At which shear strain between [11-20] and [1-100] does the minimum optical phonon frequency of TaB2 (P6/mmm) come to 382.72 cm⁻¹, within 1.00 cm⁻¹? This is determined with PBE in VASP. Calculations are available for 0, +1.12, +2.25 and +3.38 % only.

Starting at +1.12 %, a value of 393.15 cm⁻¹ is obtained.
The value is too high. Since one run does not show which way to go, a second run is made at +3.38 %, giving 371.84 cm⁻¹.
Linear estimation from the last two results gives about +2.2 %. At +2.25 %, the nearest setting available, 383.35 cm⁻¹ is obtained.
This is within the tolerance, and the search is ended.

For reference, the runs are collected below in chronological order.

| strain (%) | min. optical phonon at Γ (cm⁻¹) |
|---|---|
| 1.12 | 393.15 |
| 3.38 | 371.84 |
| 2.25 | 383.35 |